The aim is to find the thickness of a film with (10-10) faces that gives CdPb2SeS2 (P-3m1) a mean nearest-neighbour distance of 2.71 Å, within 0.01 Å. This is worked out with a series of calculations using PBEsol in GPAW. Only 3.6, 7.1, 10.7 and 14.2 Å are available as settings for the runs.

A first calculation at 7.1 Å yields 2.66 Å. It is too low so far, but one run alone cannot tell us which way to move. A second run at 3.6 Å gives 2.59 Å. Moving that way took the value away from the target. On the other side, at 10.7 Å, the run gives 2.71 Å. That is within the tolerance, so the search ends here after three runs.

The table below lists every run described above, in the order in which they were made.

```
thickness (Å)  mean nearest-neighbour distance (Å)
7.1                                           2.66
3.6                                           2.59
10.7                                          2.71
```